This search finds the share of O replaced by S that gives SrSnO3 (Imma) a gap between filled and empty levels of 2.14 eV, within 0.04 eV. Each run is a TPSS calculation in VASP 6.6.1. The crystal structures were relaxed beforehand with HSE06. No setting other than 0, 2.78, 4.17 and 16.67 % can be run.

A first calculation at 2.78 % returns 1.86 eV. The value lies below the target. With one point the direction is unknown, so a second run follows at 16.67 %, giving 1.30 eV.

Wrong direction. The run at 0 %, on the other side, gives 2.15 eV. This matches the target within the tolerance. The search ends here, after three runs.